For NiPt (R-3m), we look for the thickness of a film with (11-20) faces that gives a mean nearest-neighbour distance of 2.5283 Å (within 0.0020 Å). Calculations with PBE in VASP 6.6.1 will tell us. Keep in mind that we cannot pick any setting we like. Runs exist for 5.4, 6.8, 8.1 and 9.5 Å and nothing else.

Our starting point is 8.1 Å. There the value is 2.5533 Å.
The result lies above the target. One run gives no direction, so we test 6.8 Å. That gives 2.5421 Å.
We moved toward the target but stopped short. The next run is at 5.4 Å, further on. The result is 2.5271 Å.
That is within the tolerance, so the search ends.

Below, each run appears once, in the order in which it was made.

\begin{tabular}{lr}
\hline
thickness (Å) & mean nearest-neighbour distance (Å) \\
\hline
8.1 & 2.5533 \\
6.8 & 2.5421 \\
5.4 & 2.5271 \\
\hline
\end{tabular}